# A target band gap among crystals of space group I-4m2

Target: a band gap of 2.681 eV, give or take 0.100 eV. Candidates: 13 crystals of space group I-4m2. Method: PBEsol in Quantum ESPRESSO 7.5, one crystal per run.

For every candidate, the formation energy is available from earlier calculations. They are listed below.

| candidate | formation energy (eV/atom) |
|---|---|
| Al2GaAsN2 | -0.5529 |
| Zn2HgS3 | -0.5935 |
| BeCd2Te2Se | -0.3851 |
| Y2GeS4 | -1.5366 |
| Si3Ge5Pb2 | 0.1971 |
| WMoC | -0.0941 |
| Al5In2As7 | -0.3559 |
| Al5SbAs4 | -0.3543 |
| FeNiB2 | -0.3671 |
| GaTlAsP | -0.0471 |
| Ga2InP3 | -0.3205 |
| Mg3Se2S | -1.2747 |
| YScP2O8 | -3.0628 |

Earlier results for crystals of space group I-4m2 show that those with a higher formation energy mostly have a smaller band gap. That guides the choice here. First candidate: Ga2InP3. Its band gap comes out at 1.135 eV. Too low, so we go to a lower formation energy: Mg3Se2S (-1.2747 eV/atom), which gives 2.661 eV. That matches the target of 2.681 eV, so this crystal is the one, found after two runs.